## Finding the share of Cu replaced by Ag at which CuI (zinc blende) reaches a target bulk modulus

For CuI (zinc blende), the share of Cu replaced by Ag is sought at which the bulk modulus comes to 53.58 GPa, with a tolerance of 0.80 GPa. Each run is a WC calculation in SIESTA. Calculations are available only at 0, 25, 50, 75 and 100 %.

Beginning at 50 %, the calculation returns 44.19 GPa. Since the result is too low and its dependence on the setting is not yet known, a second run follows at 25 %. It yields 47.42 GPa.

The result approached the target but did not reach it. A further step to 0 % gives 53.03 GPa. The value falls within the tolerance, which ends the search after three runs.